Aim of this experiment: find the strain along [001] under uniaxial stress that brings the mean nearest-neighbour distance of SiC (zinc blende) to 1.907 Å (tolerance 0.001 Å). Method: PBE, as implemented in GPAW 26.7.0. Keep in mind that calculations are possible at -1, 0, +1 and +2 % and at no other settings.

We begin with 0 %, which yields 1.900 Å. Known from physics: stretching a crystal usually moves its atoms apart. With the current value too low, the search moves to +1 % and obtains 1.904 Å. A straight line through the last two runs reaches the target at about +1.8 %. The nearest available setting is +2 %, which gives 1.907 Å. Since this value is within the tolerance, we stop here, after three runs.